# A search among crystals of four elements for a chosen net spin moment per atom

I sought, among 8 crystals of four elements, a crystal with a net spin moment per atom of 0.359 μB within 0.050 μB. The net spin moment per atom was computed with PBEsol in FLEUR, one candidate at a time. The geometries come from an earlier relaxation with PBE. I begin with the density of states near the Fermi level of the candidates, known from earlier calculations and given in the table below.

| candidate | structure | DOS within 0.2 eV of the Fermi level (states/eV per atom) |
|---|---|---|
| Fe2Co2NiPd | P4/mmm | 0.920 |
| FeNi4Pd2Pt | P4mm | 1.245 |
| Co2PdRuGe2 | P-6m2 | 1.303 |
| AlCoAgRu | F-43m | 1.079 |
| LiTiPbH6 | F-43m | 0.417 |
| MnCoSb2As2 | Pm | 0.462 |
| MnFeNi5Pt | Pmmm | 0.723 |
| Mn2Pb2AsP | P4mm | 0.680 |

In earlier results for crystals of four elements, the density of states near the Fermi level and the net spin moment per atom have mostly risen together, a higher density of states near the Fermi level going with a larger net spin moment per atom. I follow this trend in picking the next candidate.

The first candidate is FeNi4Pd2Pt, with a net spin moment per atom of 0.802 μB. Since the value exceeds the target, the next candidate should have a lower density of states near the Fermi level. I chose Fe2Co2NiPd (0.920 states/eV per atom) and obtained 1.675 μB. The result for Fe2Co2NiPd moved away from the target, contrary to the rule of thumb, so the density of states near the Fermi level is evidently not all that matters. I continue the search nonetheless. As the value is too high, I went on to LiTiPbH6, whose density of states near the Fermi level of 0.417 states/eV per atom is lower. The calculation gives 0.048 μB. A straight line through the last two results puts the target at a density of states near the Fermi level of about 0.513 states/eV per atom. Of the remaining candidates, MnCoSb2As2 comes nearest, at 0.462 states/eV per atom, and it gives 0.334 μB. I stop here, since this crystal meets the target of 0.359 μB.